**The lattice parameter a of RuWO4 (Cmmm) as a function of share of O replaced by P**

Using VASP with PBEsol, we search for the share of O replaced by P giving RuWO4 (Cmmm) a lattice parameter a of 7.26 Å, within 0.06 Å. Only the settings 0, 6.25, 12.5 and 25 % are available for runs.

At 0 %, the first result is 6.77 Å.

Because the first run already sat at one end of the range and came out too low, the search can only move to one side. With 12.5 %, the result is 7.26 Å. Since this falls within the tolerance, no further run is needed.